# In search of the right strain along [100] under uniaxial stress: the density of CsGeI2Br (Pmmm)

Calculations with PBE, performed in VASP, are used to locate the strain along [100] under uniaxial stress at which CsGeI2Br (Pmmm) has a density of 4.40 g/cm³, within 0.01 g/cm³. Within this study, a crystal can be computed at -2, -1, 0, +1 and +2 % only.

At +2 %, the starting point, the calculation returns 4.35 g/cm³. It is well established that stretching a crystal usually lowers its density. As the current result was too low, the setting 0 % was the sensible next choice, and it returned 4.40 g/cm³. This meets the target within the tolerance, and two runs were needed in all.